### Finding the strain along [001] under uniaxial stress that gives Ti3NiSi4 (Pm) a chosen volume per atom

This section finds the strain along [001] under uniaxial stress at which the volume per atom of Ti3NiSi4 (Pm) comes to 13.928 Å³, within 0.007 Å³, using calculations with MACE-MPA-0 in MACE. Calculations are available only at -1.5, -0.75, 0, +0.75 and +1.5 %.

The calculation at 0 %, the first in the series, gives 14.004 Å³. The value found up to this point is too high. Stretching a crystal usually gives it more volume, so the search moves to -0.75 %, where the result is 13.965 Å³.

Drawing a straight line through the last two results puts the target near -1.46 %. The run is made at -1.5 %, the nearest available setting, and gives 13.930 Å³. Since the value is now within the tolerance, no further runs are needed. The search took three runs in all.